We now use GPAW 26.7.0 and HSE06@PBE to find out at what number of layers the ionisation energy of SnSe2 (CdI2 type) comes to 6.333 eV, allowing a tolerance of 0.006 eV. Before these calculations, the crystal structures were relaxed with a different method, PBE+D3(BJ). You cannot pick any setting you like, though. A run can be carried out at 1, 2, 3 and 4 layers only.

Starting at 1 layer, we obtain 6.403 eV. Our first run sat at one end of the range of settings, and the value it gave was too high. The only way forward is towards the other end, so we try 3 layers next and obtain 6.336 eV. This is near enough to 6.333 eV, so we stop after two runs.